The goal is a density of 6.628 g/cm³ for GeSnTe2 (R-3m), within 0.020 g/cm³. We vary the biaxial strain in the (11-20) plane and calculate each setting with PBEsol in the unnamed code. The workflow accepts only -2, -1, 0, +1 and +2 % as settings, so the answer has to come from this list.

We start at 0 % and get 6.542 g/cm³. With the value too low, we turn to −2 %, because stretching a crystal usually lowers its density. This run gives 6.730 g/cm³.

A straight line through the last two runs reaches the target at about −0.9 %. The nearest available setting is −1 %, which gives 6.636 g/cm³. That is close enough to the target of 6.628 g/cm³, and the search ends.

For reference, the next table shows each run from this page in the order in which it was made.

| strain (%) | density (g/cm³) |
|---|---|
| 0 | 6.542 |
| −2 | 6.730 |
| −1 | 6.636 |